Calculations with SevenNet-l3i5 in SevenNet are run on one candidate at a time to find which of 11 crystals of space group P-3m1 has a shear modulus of 20.8 GPa, within 4.0 GPa.

The table sets out the volume per atom of every candidate, as known from earlier calculations.

```json
[
  {"candidate": "ZnNiSn2", "volume per atom (Å³)": 20.0},
  {"candidate": "TaAlN2", "volume per atom (Å³)": 9.8},
  {"candidate": "Ba3HfTi2O9", "volume per atom (Å³)": 13.7},
  {"candidate": "TiAl4C4", "volume per atom (Å³)": 11.3},
  {"candidate": "Ba3Zr2SnO9", "volume per atom (Å³)": 15.1},
  {"candidate": "Ga3Te2S", "volume per atom (Å³)": 23.9},
  {"candidate": "Al2PbC2", "volume per atom (Å³)": 14.8},
  {"candidate": "Ni5CuSn6", "volume per atom (Å³)": 17.6},
  {"candidate": "K3Ta2NbO9", "volume per atom (Å³)": 13.2},
  {"candidate": "TiV2MoN4", "volume per atom (Å³)": 9.5},
  {"candidate": "GePb2S3", "volume per atom (Å³)": 24.8}
]
```

The choice is guided by earlier results for crystals of space group P-3m1: where the volume per atom is larger, the shear modulus is mostly lower.

A first calculation, for Ga3Te2S, gives 15.4 GPa.

The last result is too low, so a crystal with a smaller volume per atom comes next: ZnNiSn2, at 20.0 Å³. It gives 21.9 GPa.

Close enough to 20.8 GPa, so this crystal is the one looked for.